### Locating a target band gap for SnS2 (I-42d) by scanning the share of Sn replaced by Si

The target is a band gap of 2.20 eV (within 0.01 eV) for SnS2 (I-42d). Calculations with PBEsol in VASP locate the required share of Sn replaced by Si. Before the present calculations, each structure was relaxed with PBE. The accessible settings are limited to 0, 25, 50, 75 and 100 %.

We start at 50 % and obtain 2.18 eV.
The value falls short of the target. Since a single run gives no direction, we try 25 % next, obtaining 2.02 eV.
The wrong direction was taken last time. A run at 75 % returns 2.21 eV.
This lies within the tolerance of the target, so the search ends after three runs.